Which biaxial strain in the (001) plane gives Si4GeSnN8 (Pm) the wanted density

To find the biaxial strain in the (001) plane at which Si4GeSnN8 (Pm) has a density of 4.204 g/cm³ (within 0.009 g/cm³), I ran PET-OMat-S calculations in UPET. Runs are restricted to the following settings: -3, -2, -1 and 0 %.

At 0 %, the first calculation gives 4.148 g/cm³.

So far the value is too low. The next setting follows from the fact that stretching a crystal usually lowers its density, which points to −1 %. Its result is 4.204 g/cm³. That meets the target within the tolerance, and the search ends there.